The question is which of 13 crystals that contain selenium reaches a minimum direct gap of 0.92 eV, within 0.10 eV. Candidates are calculated one after another using MS2 in VASP 6.6.1. Geometries come from an earlier relaxation with PBEsol.

Each candidate is listed with its mean atomic mass, which is already known.

```
candidate      structure  mean atomic mass (u)
Ge2TeSe             R-3m                  88.0
GePb4Te4Se           R3m                 149.1
CdSe4S            Pmn2_1                  76.7
Na6Se2ClO8F        Fm-3m                  26.6
ZnCd2SeS2          I-4m2                  72.2
AlHSe2              Pnma                  46.5
Mg6TeSeS4           P3m1                  40.1
Sn4TeSe2S5            Cm                  76.7
CdSe         zinc blende                  95.7
CaMoSe4           I4_1/a                  75.3
Pb5SeS4             R-3m                 124.3
AgBiSe2             R-3m                 118.7
Zn5TeSe2S2           R3m                  67.7
```

In crystals that contain selenium, mean atomic mass is a useful guide, since earlier results mostly pair a higher mean atomic mass with a smaller minimum direct gap.

The first candidate is Pb5SeS4. Its minimum direct gap comes out as 0.37 eV. That is below the target, so the next candidate should have a lower mean atomic mass: AgBiSe2, whose mean atomic mass is 118.7 u. It gives 0.89 eV. Close enough to 0.92 eV, so this crystal is the one looked for.